Among 12 sheets that contain tellurium, the question is which has an effective electron mass of 0.08 mₑ, within 0.01 mₑ. To answer it, candidates are calculated in turn with PBE+D3(BJ) in the unnamed plane-wave code. For each candidate, the minimum direct gap is already known from previous calculations:

```json
[
  {"candidate": "ScSbTe3", "form": "2 layers", "minimum direct gap (eV)": 0.73},
  {"candidate": "GaInTeSe", "form": "3 layers", "minimum direct gap (eV)": 0.73},
  {"candidate": "GaTeCl", "form": "single layer", "minimum direct gap (eV)": 2.44},
  {"candidate": "In2TeSe", "form": "single layer", "minimum direct gap (eV)": 1.16},
  {"candidate": "Ga2TeSe", "form": "single layer", "minimum direct gap (eV)": 1.25},
  {"candidate": "Bi2Te3", "form": "3 layers", "minimum direct gap (eV)": 0.47},
  {"candidate": "Ga3In3TeSe5", "form": "single layer", "minimum direct gap (eV)": 1.78},
  {"candidate": "Ga3TlGe4Te4", "form": "single layer", "minimum direct gap (eV)": 0.42},
  {"candidate": "CdMoTeO6", "form": "2 layers", "minimum direct gap (eV)": 3.20},
  {"candidate": "ZrHf2Te2S4", "form": "single layer", "minimum direct gap (eV)": 1.08},
  {"candidate": "Bi3SbTe3Se3", "form": "single layer", "minimum direct gap (eV)": 1.18},
  {"candidate": "As2Te3", "form": "3 layers", "minimum direct gap (eV)": 0.55}
]
```

Within sheets that contain tellurium, the effective electron mass has mostly been larger where the minimum direct gap is larger, according to earlier results. This rule, limited to sheets that contain tellurium, steers the choice of candidates. First calculated is In2TeSe, and the result is 0.18 mₑ. Because this is too high, we try ScSbTe3, which has a smaller minimum direct gap (0.73 eV), and obtain 0.27 mₑ. The rule of thumb fails for ScSbTe3, whose result lies further from the target. Something besides the minimum direct gap plays a part, and the search continues. Since the result lies above the target, we turn to a crystal with a smaller minimum direct gap. This is Ga3TlGe4Te4, at 0.42 eV, and it gives 0.05 mₑ. A linear estimate through the last two results gives a minimum direct gap of about 0.46 eV. Next is Bi2Te3, with 0.47 eV, the closest among the remaining candidates. The result is 0.08 mₑ. That is within the tolerance of the target, and this crystal is the one we wanted.